Calculations with r2SCAN+D3(BJ)-ATM in the unnamed code determine the share of Zn replaced by Mg at which the bulk modulus of Zn2SnO4 (spinel) comes to 161.0 GPa, within 0.8 GPa. The available settings are limited to 0, 25, 50, 75 and 100 %.

The run at 0 % comes first and gives 177.5 GPa. The starting setting lay at the limit of the range, and its value exceeded the target. All remaining candidates lay on one side of it. 25 % was tried next and gave 173.0 GPa.

By a straight line through the two latest values, the target lies at about 92 %. At 100 %, the nearest setting, the result is 161.3 GPa. The value is close enough to the target, so no further run is needed. The search took three runs.